At which biaxial strain in the (0001) plane does VS2 (CdI2 type) attain a minimum optical phonon frequency of 250 cm⁻¹ within 3 cm⁻¹? I address this question with PBE+D3(BJ) in GPAW. I could only run calculations at 0, +1.2, +2.4 and +3.6 %, so the answer is restricted to these settings.

At 0 %, the first calculation yields 256 cm⁻¹. I began at an extreme of the setting range and obtained a value above the target. That left settings on one side only, and I continued with +2.4 %, which yielded 227 cm⁻¹. I take +1.2 % next, between 0 % and +2.4 %, whose results lie on either side of the target. It gives 248 cm⁻¹. This is close enough to 250 cm⁻¹ to meet the tolerance, and I stopped there.